Selecting from single layers by electron affinity

Runs with r2SCAN+D3(BJ) in the unnamed code are used to find a crystal with an electron affinity of 2.95 eV, within 0.07 eV. There are 9 single layers to choose from, and they are calculated one at a time.

Earlier calculations give the band gap for every candidate. They are listed below.

```
candidate	band gap (eV)
ZnI2	3.3
TiGeTe6	0.6
NbI2O	1.2
Zr2Hf3SeS9	1.4
HfTe2I2	1.4
SbS2	1.7
Al2GaTe3	2.0
SiS2	1.8
Bi2Te3	1.2
```

The choice of candidates is guided by earlier results. For single layers, those with a larger band gap mostly have a smaller electron affinity.

1. The search starts with SiS2. The result is 4.96 eV.
2. The value is above the target. The next candidate should have a larger band gap. ZnI2 has 3.3 eV, and it gives 2.96 eV.

The target of 2.95 eV is reached within the tolerance. This crystal is the answer, found after two runs.